The question here is which of 14 crystals of space group Pm has a band gap of 3.747 eV, within 0.200 eV. We calculate the band gap for one candidate at a time with HSE06 in VASP. The structures used here come from an earlier relaxation with PBEsol. For each candidate the mean atomic mass is already available:

```
candidate,mean atomic mass (u)
Ga2Tl2Te2SeS,114.30
La3YO6,60.16
ZnAl6SiN8,22.96
Al2GaInS6,43.09
Hf2SiSnO8,52.65
BaSrTi2O6,41.67
Ga4Tl4TeSe2S5,96.39
Mg3ZnCdTe5,88.87
Al3Ga4InSb4As4,78.84
Sc3GaIn2N6,43.19
AlGaO3,28.94
ZnGa6SiN8,38.99
GaIn3As2P2,78.25
ZnIn6SiN8,55.90
```

Earlier results for crystals of space group Pm show that those with a higher mean atomic mass mostly have a smaller band gap. We use that to pick the next candidate.

We start with Sc3GaIn2N6, which gives 2.668 eV. That is too low, so we pick a crystal with a lower mean atomic mass next: AlGaO3, whose mean atomic mass is 28.94 u. It gives 4.651 eV. Drawing a straight line through the last two points, the target should be near a mean atomic mass of 35.44 u. We take ZnGa6SiN8 (38.99 u), the nearest one left, and get 3.075 eV. We stopped here without a match. Going by the results so far and the rule we searched with, the crystal we want should have a mean atomic mass between 28.94 u and 38.99 u, but none of the untried candidates falls in that range. The closest we got was ZnGa6SiN8, at 3.075 eV.